Question: which of 10 crystals of space group P4/mmm has a formation energy of -1.85 eV/atom, within 0.10 eV/atom? Method: r2SCAN in the unnamed plane-wave code, one candidate per run. The mean nearest-neighbour distances of the candidates come from earlier calculations. They are as follows.

```
candidate   mean nearest-neighbour distance (Å)
InCuPd2                                    2.75
Ir5Si3Ge2                                  2.57
Al3Cu2Ag                                   2.62
ZrHfN2                                     2.28
Al3Cu                                      2.64
TaNb3                                      2.86
Ba3TaRu2O9                                 2.16
CaHfAl2O6                                  1.96
NbAl5Ni4                                   2.51
MgHgS2                                     2.69
```

For crystals of space group P4/mmm, the mean nearest-neighbour distance and the formation energy mostly rise together. Earlier results show this. The choice of the next candidate follows it. The first run is for InCuPd2. Its formation energy is -0.43 eV/atom. This is too high. A crystal with a smaller mean nearest-neighbour distance is next: NbAl5Ni4, with 2.51 Å. It gives -0.63 eV/atom. The result is above the target. The next candidate should have a smaller mean nearest-neighbour distance. Ba3TaRu2O9, at 2.16 Å, gives -2.48 eV/atom. By a straight line through the last two results, the target lies at a mean nearest-neighbour distance of about 2.28 Å. Among those not yet calculated, ZrHfN2 is closest, with 2.28 Å. Its result is -1.91 eV/atom. This crystal is the one sought. The search ends.